### Matching a required volume per atom within crystals of space group P2/m that contain oxygen

There are 12 crystals of space group P2/m that contain oxygen to choose from, and the goal is a volume per atom of 12.33 Å³ within 0.10 Å³. Candidates are calculated in turn with PBE in VASP.

The mean atomic mass is already known for every candidate and is listed below.

| candidate | mean atomic mass (u) |
|---|---|
| Zr2HfGeO8 | 47 |
| Mg5ZnO6 | 24 |
| NaLiMn2O4 | 25 |
| LiFe2AgO4 | 36 |
| Ti3VO8 | 27 |
| NaLiCo2O4 | 26 |
| LuScO3 | 54 |
| HfSn3O8 | 55 |
| Hf3SiO8 | 58 |
| ScGaSnO5 | 39 |
| AlAgSb4O12 | 45 |
| Li2VInO4 | 30 |

Earlier results for crystals of space group P2/m that contain oxygen show that those with a higher mean atomic mass mostly have a larger volume per atom. That guides the choice of the next candidate. The search begins with Ti3VO8, which gives 10.55 Å³. Too low. The next candidate is AlAgSb4O12, whose mean atomic mass is higher at 45 u, and it gives 12.35 Å³. This is close enough to 12.33 Å³, and the search ends here after two runs.